At what pressure is the mean nearest-neighbour distance of CoNiRuSi6 (Imm2) 2.3237 Å, to within 0.0030 Å? We find out with PBE calculations in CP2K. Runs are possible only at 0, 4, 8 and 16 GPa.

A run at 0 GPa opens the search with 2.3405 Å. Because pressure usually brings the atoms closer together, a value that is too high calls for a step toward 8 GPa. That run yields 2.3071 Å. A straight line through the last two runs reaches the target near 4.0 GPa. The nearest available setting is 4 GPa, which gives 2.3228 Å. The result is close enough to the target of 2.3237 Å. The search stops here.